Which of 13 crystals of space group Pmc2_1 that contain silicon has a shear modulus of 75.4 GPa, within 2.0 GPa? We calculate the shear modulus one candidate at a time with MACE-MPA-0 in MACE. The following table gives the formation energy of the candidates, taken from earlier calculations.

```
candidate  formation energy (eV/atom)
MnFeW2Si4                     -0.0950
ZrHfSi2                       -0.8897
CoPtSiGe                      -0.4861
ZrWSi2                        -0.3724
ScNbSi2                       -0.6956
PdPt3Si4                      -0.6598
ZrTiSi2                       -0.8250
ZrTaSi2                       -0.6732
PtRuSiGe                      -0.5101
VPt2Si3                       -0.5838
CoPdSi2                       -0.5471
Ru2SiGe                       -0.4193
CoCuSi2                       -0.2432
```

Earlier results for crystals of space group Pmc2_1 that contain silicon show that those with a higher formation energy mostly have a lower shear modulus. We use this to guide the choice. We start with ZrWSi2, which gives 56.8 GPa. The value falls short, and CoPdSi2 (formation energy -0.5471 eV/atom, which is lower) comes next, giving 70.7 GPa. Fitting a straight line to the last two results gives about -0.6062 eV/atom for the formation energy. The closest candidate left is VPt2Si3 (-0.5838 eV/atom), which yields 76.4 GPa. This is the crystal we look for, and no further candidates are needed.